Using VASP with SCAN, we search for the share of N replaced by C that gives HfN (rock salt) a density of 13.44 g/cm³, accepting any result within 0.06 g/cm³ of this value. Within the present set of calculations, the setting can take only the values 0, 25, 50, 75 and 100 %, and values in between are not accessible.

The search opens with a run at 25 %, which gives 13.78 g/cm³.

This value is too high, and since a single run does not show which way to go, a second run is made at 50 %. It gives 13.47 g/cm³. The result therefore agrees with the target of 13.44 g/cm³ within the tolerance, and no further runs are needed.